Identification of a crystal of prescribed elastic constant C11 among crystals of space group R-3

For 8 crystals of space group R-3, the elastic constant C11 is computed one by one with MACE-MPA-0 using MACE 0.3.16, until a value of 29 GPa within 4 GPa is found. For each candidate, the volume per atom from earlier calculations is given in the table below.

```
candidate  volume per atom (Å³)
ZnPbCl6                  26.197
ScGaBi2O6                13.395
TiHgB2O6                 10.887
ScInBi2O6                14.955
TiCdB2O6                 10.462
ScAlBi2O6                12.761
CaLa2SiO6                12.581
MgHfB2O6                 10.067
```

The choice is guided by earlier results for crystals of space group R-3, in which the elastic constant C11 is mostly lower where the volume per atom is larger.

A first calculation is made for ScInBi2O6, giving 201 GPa. Since the result is too high, a larger volume per atom is required. The candidate ZnPbCl6 (26.197 Å³) gives 29 GPa. The target, 29 GPa, is met by this crystal, which is therefore the one sought.